Calculations with r2SCAN in VASP 6.6.1 are made one candidate at a time, to find which of 12 films with (11-20) faces has an ionisation energy of 5.441 eV, within 0.050 eV. These values rest on structures that had already been relaxed with a different method, PBE.

The table below lists the band gap of each candidate, taken from earlier calculations.

```
candidate          crystal structure             film  band gap (eV)
LiCoO2(11-20)                   R-3m            8.5 Å          0.282
AlInSbAs(11-20)                  R3m            8.8 Å          1.210
Al2CO(11-20)                   P-6m2           10.4 Å          2.772
NaLaSeO(11-20)                   R3m           10.0 Å          2.245
AlGa2In2P5(11-20)                R3m            6.0 Å          0.878
GeSn(11-20)                     R-3m  4.4 Å, H-capped          1.623
AlGa4As5(11-20)                  R3m            8.1 Å          1.359
ScTlS2(11-20)               P6_3/mmc            3.8 Å          2.987
In2AsP(11-20)                    R3m            4.3 Å          1.998
Pb2TeS(11-20)                   R-3m            8.9 Å          1.494
ZnS(11-20)                       R3m            7.7 Å          3.090
Ga2AsN(11-20)                   P3m1            3.6 Å          2.372
```

Among films with (11-20) faces, a larger band gap has mostly gone together with a higher ionisation energy in earlier results, and that pattern guides the search.

First up is NaLaSeO(11-20), with a result of 4.357 eV. Below the target, then. Next in line is ZnS(11-20), chosen for its larger band gap of 3.090 eV, and it gives 6.457 eV. By a linear estimate from the last two results, the target lies near a band gap of 2.681 eV. The closest remaining candidate is Al2CO(11-20), at 2.772 eV, which yields 5.419 eV. This is the crystal the search was looking for, found after three runs.